The question is which pressure brings the lattice parameter a of ZnAlAuO4 (R3m) to 3.2993 Å, within 0.0050 Å. It is answered with PET-OMat-S in UPET 0.3.1. The data set covers 0, 4, 8 and 16 GPa and no other settings.

Run 1 is at 0 GPa. The result is 3.3352 Å. Because pressure usually shortens the lattice parameters, a value that is too high calls for a move to 4 GPa. The run with 4 GPa gives 3.3087 Å. Moving further in the same direction, we run at 16 GPa. This gives 3.2426 Å. The target lies between the results at 4 GPa and 16 GPa. So the next run is at 8 GPa, between them. It gives 3.2845 Å. There is no setting within the tolerance. The target, 3.2993 Å, lies between the results for 4 GPa and 8 GPa. No other setting falls between these two. Of the two, 4 GPa is closer, with 3.3087 Å. A linear estimate for the target is about 5.6 GPa.

Below is the full list of runs, in the order they were made.

| pressure (GPa) | a (Å) |
|---|---|
| 0 | 3.3352 |
| 4 | 3.3087 |
| 16 | 3.2426 |
| 8 | 3.2845 |